## The lattice parameter a of Zr3Hf2O10 (R-3m) as a function of pressure: work so far

We want to find the pressure at which the lattice parameter a of Zr3Hf2O10 (R-3m) comes to 3.561 Å, to within 0.001 Å, using PBEsol calculations in VASP 6.6.1. The calculations can be done at 0, 2, 4 and 6 GPa and at no other settings.

At 0 GPa, the starting point, the result is 3.570 Å.

Our current value was too high. Physics helps here: pressure usually shortens the lattice parameters. That fixes the side of the next setting, 2 GPa, and the run there gave 3.561 Å.

That meets the target of 3.561 Å within the tolerance, which ends the search after two runs.